### Crystals that contain sodium: screening for a given band gap

Which of these 8 crystals that contain sodium has a band gap of 4.17 eV, within 0.20 eV? I calculated the band gap with LDA in ABINIT, one candidate at a time. I used structures that had already been relaxed with r2SCAN.

Known mean atomic mass of the candidates:

| candidate | structure | mean atomic mass (u) |
|---|---|---|
| NaN3 | R-3m | 16.25 |
| NaPF6 | Fm-3m | 20.99 |
| NaS | P-62m | 27.52 |
| Na2PtC2 | P-3m1 | 53.02 |
| Na2AgI3 | P-3m1 | 89.09 |
| NaCNO | R3m | 16.25 |
| NaS | CsCl type | 27.52 |
| NaS | P6_3/mmc | 27.52 |

In earlier results for crystals that contain sodium, the band gap is mostly smaller when the mean atomic mass is higher. This trend guides the choice. For NaS (CsCl type), the first one I calculated, the band gap is 0.00 eV. Since the result is below the target, I picked NaCNO, with a lower mean atomic mass of 16.25 u. Its result is 4.25 eV. This is the crystal I was looking for, so the search ends here.